I want the lattice parameter a of MoTe2 (single layer) to come to 3.324 Å, within 0.010 Å, and I search for the share of Te replaced by Se that achieves this with PET-OMat-S calculations in UPET 0.3.1. Keep in mind that the calculations cover just 0, 16.7, 66.7, 83.3 and 100 %. Values in between were not computed.

I begin with 66.7 %, which yields 3.387 Å.
I am above the target and do not yet know in which direction to go. At 100 % I get 3.320 Å.
This meets the target of 3.324 Å within the tolerance, and the search stops.